The search covers 14 films with (10-10) faces. Target: a surface energy of 1.753 J/m², tolerance 0.100 J/m². Each candidate is calculated separately with PBE in the unnamed plane-wave code.

Candidate mean nearest-neighbour distances from earlier calculations are tabulated below.

| candidate | crystal structure | film | mean nearest-neighbour distance (Å) |
|---|---|---|---|
| VMoN2(10-10) | P6_3/mmc | 4.8 Å | 2.0173 |
| TiS(10-10) | NiAs type | 11.3 Å | 2.4203 |
| ReB2(10-10) | P6_3/mmc | 7.6 Å | 1.9078 |
| InSn(10-10) | NiAs type | 4.0 Å | 3.0256 |
| CaLiAs(10-10) | P-62m | 6.2 Å | 2.7380 |
| Co3Mo(10-10) | P6_3/mmc | 4.4 Å | 2.4406 |
| AuSn(10-10) | NiAs type | 15.3 Å | 2.8443 |
| FePt(10-10) | R-3m | 5.5 Å | 2.5745 |
| Co2NiSi6(10-10) | P-3m1 | 9.9 Å | 2.2939 |
| AlN(10-10) | wurtzite | 5.4 Å | 1.8009 |
| MgAlAu2(10-10) | P6_3/mmc | 3.8 Å | 2.6875 |
| LiMgP(10-10) | P-62m | 17.0 Å | 2.5399 |
| Ba4CdHgSn2(10-10) | R-3m | 6.9 Å | 3.4512 |
| Os(10-10) | hcp | 11.9 Å | 2.6659 |

Guide for films with (10-10) faces: a larger mean nearest-neighbour distance mostly means a lower surface energy, according to earlier results. Ba4CdHgSn2(10-10) is calculated first. Its surface energy is 0.487 J/m². To raise the value, a crystal with a smaller mean nearest-neighbour distance is taken: InSn(10-10), at 3.0256 Å. Its result is 0.382 J/m². The result for InSn(10-10) moved away from the target, contrary to the rule of thumb. The mean nearest-neighbour distance is therefore not the only factor. The search continues. Since the value falls short of the target, Co3Mo(10-10) is chosen next for its smaller mean nearest-neighbour distance of 2.4406 Å. Result: 2.699 J/m². Joining the last two results by a straight line gives a mean nearest-neighbour distance of roughly 2.6794 Å for the target. The closest candidate left is MgAlAu2(10-10), with 2.6875 Å. It gives 1.167 J/m². From a straight line through the two latest results, the target corresponds to a mean nearest-neighbour distance of about 2.5931 Å. The next candidate is FePt(10-10), at 2.5745 Å, with a result of 1.835 J/m². This crystal satisfies the requirement, so no further candidates are checked. Total: five runs.